Here is the question. At which strain along [100] under uniaxial stress does the volume per atom of CaSO4 (Cmcm) reach 12.767 Å³, within 0.020 Å³? We answer it with r2SCAN calculations in VASP. Nothing between the listed points is computed. The available settings are -1.6, -0.8, 0, +0.8 and +1.6 %.

The first run is at 0 %. It gives 12.688 Å³.

The value came out too low. What we know is that stretching a crystal usually gives it more volume. So +1.6 % is the sensible next step. It gives 12.840 Å³.

Draw a straight line through the last two runs. It hits the target at about +0.83 %. The nearest setting we can use is +0.8 %, and it gives 12.763 Å³.

That is close enough to the target. The search took three runs.

The table below lists every run described so far. They appear in the order in which they were done.

```
strain (%),volume per atom (Å³)
0,12.688
1.6,12.840
0.8,12.763
```